The aim was to find the biaxial strain in the (0001) plane at which the minimum direct gap of BP (P-6m2) reached 0.72 eV within 0.01 eV. This was determined from LDA calculations in GPAW 26.7.0. The grid of settings comprised -2, -1, 0, +1 and +2 % only.

At 0 %, the initial calculation yielded 0.67 eV.
Since the value was below the target and one run gave no indication of direction, a second calculation was performed at +1 %, yielding 0.70 eV.
The straight line through the previous two runs crossed the target at about +1.7 %. At +2 %, the setting nearest to this, the value was 0.72 eV.
With this result inside the tolerance, the search ended.